**NaBiO2 (P4mm): the pressure needed for a wanted lattice parameter a**

At which pressure does the lattice parameter a of NaBiO2 (P4mm) reach 4.1208 Å, within 0.0040 Å? I answer this with PBE calculations in GPAW. I can run calculations only at the following settings: 0, 2.5, 5 and 7.5 GPa.

My first run is at 0 GPa. It gives 4.1433 Å. The value so far is too high. Since pressure usually shortens the lattice parameters, I moved to 2.5 GPa, which gives 4.1182 Å.

The value is close enough to 4.1208 Å, so I end the search after two runs. Between the runs, an interpolation puts the exact value of 4.1208 Å at about 2.24 GPa.